# Finding the strain along [0001] under uniaxial stress that gives Si2GeN4 (R3m) its wanted volume per atom

We ask at which strain along [0001] under uniaxial stress the volume per atom of Si2GeN4 (R3m) reaches 9.227 Å³, within 0.020 Å³, and answer this with calculations using PBE in the unnamed code. Only the settings -3, -1.5, 0, +1.5 and +3 % enter the calculations, so the answer must come from among them.

We begin at 0 % and obtain 9.014 Å³.

The search now has a value that is too low. Because stretching a crystal usually gives it more volume, it turns to +3 %, and this run produces 9.233 Å³.

This meets the target of 9.227 Å³ within the tolerance, so no further runs are needed.